ZnGeN2 (P2_1/c): determination of the biaxial strain in the (001) plane required for a specified volume per atom

The task is to find the biaxial strain in the (001) plane at which the volume per atom of ZnGeN2 (P2_1/c) reaches 11.888 Å³, to within 0.020 Å³. Calculations with PBEsol in GPAW are used to answer it. Only the settings -1.5, -0.75, 0, +0.75 and +1.5 % are available for calculation.

We began at 0 %, which gives 11.993 Å³.

Because stretching a crystal usually gives it more volume, a value that is too high points towards -0.75 %. That setting is run next and yields 11.878 Å³.

That is close enough to the target, and the search stops at this point.